Which of the crystals that contain molybdenum has the wanted volume per atom

The task is to find which of 8 crystals that contain molybdenum has a volume per atom of 14.885 Å³, within 0.200 Å³. The volume per atom is calculated for one candidate at a time, with PBEsol in VASP.

The following list gives the known mean atomic mass for all candidates.

```
candidate            mean atomic mass (u)
AlGaMo6 (Pm-3)                      84.05
Al2Mo (CdI2 type)                   49.97
Ti3CrMo2N6 (P-6)                    39.29
Al3Mo2 (Fmmm)                       54.57
MoTe2 (Pnnm)                       117.05
VMoH (Cm)                           49.30
NbWMo (P3m1)                       124.23
Ti2Al12WMo (I4/mmm)                 43.71
```

To decide which candidate to try, we rely on earlier results for crystals that contain molybdenum, in which those with a higher mean atomic mass mostly also have a larger volume per atom.

The search starts with Al3Mo2, for which the result is 15.550 Å³. That is too high, so the next candidate should have a lower mean atomic mass: VMoH, with 49.30 u, which gives 10.256 Å³. On a straight line through the last two points, the target corresponds to a mean atomic mass of about 53.91 u. We therefore take Al2Mo, whose mean atomic mass of 49.97 u is the closest left, and obtain 14.864 Å³. We have therefore found the crystal in question and can stop here.